Which of 13 crystals that contain silicon has an electronic permittivity of 3.600, within 0.070? We calculate the electronic permittivity with PBEsol in VASP 6.6.1, one candidate at a time. The table below lists the minimum direct gap for every candidate, taken from earlier calculations.

| candidate | structure | minimum direct gap (eV) |
|---|---|---|
| HfSiSn2O8 | Cmm2 | 1.98 |
| HfTiSiSnO8 | I-4m2 | 2.81 |
| TiSi2GeO8 | P-1 | 1.70 |
| HfSi3O8 | C222 | 4.80 |
| BeAl2SiN4 | I-42m | 3.27 |
| SnSiO4 | P2_1/c | 2.07 |
| ZrSi3O8 | Fmm2 | 4.96 |
| Mg2SiGeN4 | I-4 | 3.50 |
| Al2Si2O7 | Fd-3m | 4.17 |
| HfSiO4 | I-4m2 | 4.06 |
| ScTaSi2O8 | I-4m2 | 3.94 |
| ZrSi4GeN8 | F-43m | 3.14 |
| SiGe2SnO8 | P2/m | 1.72 |

We can lean on earlier results for crystals that contain silicon. In those, crystals with a larger minimum direct gap mostly had a lower electronic permittivity. The choice follows this trend.

We begin with Mg2SiGeN4 and get 4.766.

That is too high. So next we pick a crystal with a larger minimum direct gap: HfSi3O8, at 4.80 eV. It gives 3.621.

This is the crystal we were looking for.